# Rb2TaNbO6 (Pmm2): pressure required for a target lattice parameter a

For Rb2TaNbO6 (Pmm2), the aim is a lattice parameter a of 4.021 Å, within 0.002 Å, by adjusting the pressure. Each run is calculated with PBE in SIESTA. Runs could be performed at 0, 5, 10 and 20 GPa and at no other settings.

The initial run at 0 GPa yields 4.028 Å. The value so far is too high. Since pressure usually shortens the lattice parameters, the next setting is 10 GPa, which gives 3.995 Å.

The target lies between the results at 0 GPa and 10 GPa, so the next run is at 5 GPa, between them. It gives 4.016 Å. The target of 4.021 Å lies between the results for the neighbouring settings 0 GPa and 5 GPa, yet neither comes within the tolerance. The closer is 5 GPa, with 4.016 Å, and a straight line between the two results reaches the target at about 2.9 GPa.